Calculations with PET-MAD-S 1.6 in UPET were used to determine the biaxial strain in the (0001) plane for which ScGaN2 (R-3m) reaches a density of 5.731 g/cm³, within 0.006 g/cm³. Calculations are available only at -0.5, 0, +0.5 and +1 %, so the answer is limited to these settings.

The search began at -0.5 %, where the value is 5.775 g/cm³.

Given that stretching a crystal usually lowers its density, a value that is too high points toward 0 %, and the run there gave 5.731 g/cm³.

This lies within the tolerance around the target of 5.731 g/cm³, so the search ends after two runs.